The task is to find, among 11 crystals that contain sulfur, one whose minimum direct gap is 3.356 eV, within 0.050 eV. Candidates are calculated one after another with LDA in VASP. We start from the formation energy of each candidate, known from earlier calculations:

```json
[
  {"candidate": "MgCdSeS", "structure": "P3m1", "formation energy (eV/atom)": -0.9735},
  {"candidate": "Zn4CdS5", "structure": "I-4m2", "formation energy (eV/atom)": -0.8410},
  {"candidate": "Ga2CdS4", "structure": "I-4", "formation energy (eV/atom)": -0.7741},
  {"candidate": "RbNa5S6", "structure": "Amm2", "formation energy (eV/atom)": -0.9143},
  {"candidate": "MgCu2SiSe3S", "structure": "Cm", "formation energy (eV/atom)": -0.6020},
  {"candidate": "MgS", "structure": "P6_3mc", "formation energy (eV/atom)": -1.5192},
  {"candidate": "In4TeSe2S", "structure": "R3m", "formation energy (eV/atom)": -0.4340},
  {"candidate": "BeCdSeS", "structure": "P3m1", "formation energy (eV/atom)": -0.7111},
  {"candidate": "In2S3", "structure": "I4_1/amd", "formation energy (eV/atom)": -0.6682},
  {"candidate": "Al4TeSe2S", "structure": "P3m1", "formation energy (eV/atom)": -0.6169},
  {"candidate": "ZnIn2Se2S2", "structure": "Cmm2", "formation energy (eV/atom)": -0.6315}
]
```

Earlier results for crystals that contain sulfur show that those with a higher formation energy mostly have a smaller minimum direct gap. We use this to guide the choice.

1. The first candidate is In2S3, with a minimum direct gap of 1.049 eV.
2. That's too low, so next is a crystal with a lower formation energy: MgS, at -1.5192 eV/atom. It gives 3.364 eV.

This is the crystal we were looking for, so the search ends here.